### Finding the biaxial strain in the (0001) plane that gives Cd2PbSe2S (P-3m1) a set band gap

Using GLLB-SC in GPAW 26.7.0, we searched for the biaxial strain in the (0001) plane giving a band gap of 0.787 eV for Cd2PbSe2S (P-3m1), to within 0.006 eV. The geometries used here came from an earlier relaxation with PBE. Runs were possible only at 0, +1.2, +2.4 and +3.6 %.

The search began at 0 %, with a result of 0.701 eV.

Because the first run, at an extreme setting, already gave a value that was too low, the search could only move in one direction. +2.4 % came next and gave 0.787 eV. It was within the tolerance, so the search stopped there.